Here is how I found the biaxial strain in the (0001) plane at which Si (R-3) has an in-plane stress of 1.685 GPa, to within 0.070 GPa. All runs were done with SevenNet-0 in SevenNet. Bear in mind that the calculations can be set up at -1, -0.5, +0.5 and +1 % and at no other settings.

At +1 %, the first calculation came out at 1.881 GPa. Since the value was too high and more stretching needs more tensile stress, the sensible next step was -0.5 %. It gave -0.265 GPa. With the target somewhere between the results at -0.5 % and +1 %, I chose +0.5 %, between the two, and obtained 1.510 GPa. The search ended without a match. The target of 1.685 GPa lies between the results for the neighbouring settings +0.5 % and +1 %, but neither comes within the tolerance. +0.5 % is the closer one, giving 1.510 GPa. Interpolating linearly between the two, the target would be reached at about +0.74 %.